### Ge13Pb3 (P3m1): pressure required for a target lattice parameter a

Aim: find the pressure at which Ge13Pb3 (P3m1) has a lattice parameter a of 4.1706 Å, within 0.0050 Å. Calculations with PBE in the unnamed code. The calculations can be done at 0, 1, 2 and 4 GPa and at no other settings.

Run 1, at 0 GPa, gives 4.2281 Å.

Current value: too high. Since pressure usually shortens the lattice parameters, the next setting is 1 GPa. Result: 4.1987 Å.

The last two runs, joined by a straight line, put the target near 2.0 GPa. At 2 GPa, the nearest setting, the result is 4.1718 Å.

That meets the target 4.1706 Å within tolerance. Search stopped after three runs.